The target is a transverse speed of sound of 1.343 km/s for Cs2Pt3S4 (Fmmm), with a tolerance of 0.010 km/s. The setting to be varied is the share of Pt replaced by Pd. All runs use PET-MAD-S 1.6 in UPET. Only the settings 0, 33.3, 66.7 and 100 % can be computed. Values between them are not available.

The search starts at 0 %, which gives 1.292 km/s. The value from the first run is too low. That run used the outermost setting, so nothing lies further in that direction. We therefore turn to 33.3 %, and obtain 1.347 km/s. This is within the tolerance. No further run is needed. If we interpolate between the runs, exactly 1.343 km/s corresponds to about 30.9 %.